Task: find the biaxial strain in the (0001) plane at which the density of SrGaGeH (P3m1) reached 5.07 g/cm³, within 0.01 g/cm³. Calculations were run with PBEsol in Quantum ESPRESSO. The runs were limited to 0, +0.5, +1 and +1.5 %. No other settings were possible.

The first run, at 0 %, gave 5.18 g/cm³. Result too high. Because stretching a crystal usually lowers its density, the search moved to +0.5 %, which returned 5.14 g/cm³.

A straight line through the last two runs reached the target at about +1.37 %. The nearest available setting was +1.5 %, which gave 5.07 g/cm³. This result was close enough to the target of 5.07 g/cm³, within the tolerance, and the search was finished.